Search over share of Cd replaced by Zn for a chosen lattice parameter a in CdSe (zinc blende)

The lattice parameter a of CdSe (zinc blende) is to be brought to 5.65 Å (tolerance 0.02 Å) by varying the share of Cd replaced by Zn. Each run uses PBE+D3(BJ) in SIESTA 5.4.2. Settings that can be run are limited to 0, 25, 50, 75 and 100 %.

Starting at 25 %, the result is 5.98 Å. Too high. One run does not show which way to go, so a second run at 0 %: 6.09 Å. Moving the other way, to 50 %, gives 5.87 Å. Straight-line estimate: 100 %. Next run at the nearest available setting, 100 %. Result 5.66 Å. That meets the target 5.65 Å within tolerance. Search stopped after four runs.

Runs, in chronological order:

```
share replaced (%)  a (Å)
25                   5.98
0                    6.09
50                   5.87
100                  5.66
```